The task is to find one of 14 crystals that contain hafnium whose formation energy is -1.457 eV/atom, within 0.050 eV/atom. The formation energy is obtained from calculations with PBE+D3(BJ) in VASP 6.6.1, made for a single candidate at a time. Previous calculations have already established the mean nearest-neighbour distance of the candidates, and these values are listed here.

```
candidate          mean nearest-neighbour distance (Å)
ZrHfTiSe6 (P3m1)                                 2.634
HfMoS4 (P2/m)                                    2.450
HfSn3Se8 (P2/m)                                  2.705
ZrHf4Se10 (C2/m)                                 2.667
HfPtTe4 (C2/m)                                   2.765
ZrHfCl4F4 (P2)                                   2.142
HfTiTe10 (Amm2)                                  2.861
ZrHfBr8 (P2)                                     2.544
HfSn3SeS7 (P3m1)                                 2.584
ZrHf2Se6 (P-3m1)                                 2.673
HfSn3Se5S3 (Pm)                                  2.623
HfVCl8 (P2)                                      2.307
Hf3TeSe3S2 (P3m1)                                2.630
ZrHfV2Te8 (P2/m)                                 2.782
```

For crystals that contain hafnium, earlier results suggest a simple guide: a larger mean nearest-neighbour distance usually comes with a higher formation energy. The choice of candidates follows this rule.

The search starts with ZrHfCl4F4, and the result is -2.771 eV/atom.

Since the result falls short of the target, we turn to a larger mean nearest-neighbour distance and take ZrHfBr8, with 2.544 Å, which gives -1.640 eV/atom.

A straight line through the last two results puts the target at a mean nearest-neighbour distance of about 2.609 Å. Of the candidates left, HfSn3Se5S3 comes nearest, with 2.623 Å, and it gives -0.660 eV/atom.

A linear estimate through the last two points gives a mean nearest-neighbour distance of about 2.559 Å for the target. The remaining candidate closest to this is HfSn3SeS7, with 2.584 Å, and the calculation gives -0.793 eV/atom.

Taken together, the results so far and the rule that guided the search place the wanted crystal at a mean nearest-neighbour distance between 2.544 Å and 2.584 Å. None of the candidates not yet computed falls within that interval, so the search ends here without a match. The closest result was that of ZrHfBr8, at -1.640 eV/atom.